**Screening films that contain oxygen by ionisation energy**

The target is an ionisation energy of 6.63 eV, with a tolerance of 0.20 eV. We compute candidates from 13 films that contain oxygen one after the other, using HSE06@PBE in GPAW. We first relax all structures with PBEsol and then run the calculations on them. For each candidate, the band gap is known from earlier calculations. The table lists these values.

```
candidate            crystal structure                    film  band gap (eV)
LaSO(110)                         Cmce                   8.0 Å           2.98
Li3AlGa2O6(010)                   C2/m                  13.0 Å           4.43
GaInO3(0001)                       R-3                   9.4 Å           3.48
AlBiO3(11-20)                      R3c                  10.7 Å           3.30
ZnO(110)                   zinc blende                   6.5 Å           3.02
Li2CdSiO4(100)                    C2/m                   9.6 Å           3.38
Hf3Ge2O10(001)                       –  8 Å, Ge at the surface           4.33
Al2SiGeO7(010)                      Cm                   7.9 Å           4.73
In2Ge2O7(110)                     C2/m                   5.2 Å           3.41
LiAlO2(001)                   P4_12_12                   7.8 Å           5.45
LiIO3(10-10)                      P6_3                   4.7 Å           5.89
ZrSiSO3(110)                         –   9 Å, S at the surface           3.42
Mg5Zn3Hg2O10(11-20)                  –  8 Å, Hg at the surface           3.27
```

For films that contain oxygen, earlier results link a larger band gap with a higher ionisation energy in most cases. The next choice relies on this.

Candidate one is LiAlO2(001), which yields 7.63 eV. This is too high, so we take a crystal with a smaller band gap next: Al2SiGeO7(010), whose band gap is 4.73 eV. It gives 8.77 eV. The result for Al2SiGeO7(010) moves away from the target, against the rule of thumb. The band gap is not all that counts. We continue the search. To lower the result, we pick AlBiO3(11-20), whose band gap is smaller at 3.30 eV. The calculation gives 6.76 eV. We accept AlBiO3(11-20), which gives 6.76 eV and thus meets the target after three runs.